Find the strain along [100] under uniaxial stress at which MnFeNi2P2 (Pmn2_1) has a transverse strain of 0.404 %, within 0.070 %. The runs use PBE in VASP. We may compute the crystal at -2, -1, +1 and +2 % and at no other setting.

At +1 %, the first run gives -0.349 %. The value is too low. We know that a crystal that is stretched in one direction usually shrinks across it, so -1 % is the setting to try, and it yields 0.389 %. The result meets the target 0.404 % within the tolerance, so no further run is needed.